Using MACE-MPA-0 in MACE 0.3.16, we searched for the biaxial strain in the (0001) plane that brings the density of ZrWN2 (P-6) to 10.83 g/cm³, with a tolerance of 0.02 g/cm³. Our runs are restricted to -3, -2, -1 and 0 %, which means any answer must come from among these points.

A first run at −3 % yielded 11.19 g/cm³. The value obtained so far was too high, and since stretching a crystal usually lowers its density, the search moved to −1 %, which gave 10.94 g/cm³. A linear estimate from the latest two points places the target at roughly −0.1 %, and the run at the nearest setting, 0 %, returned 10.82 g/cm³. This lies within the tolerance, so the search ended here after three runs.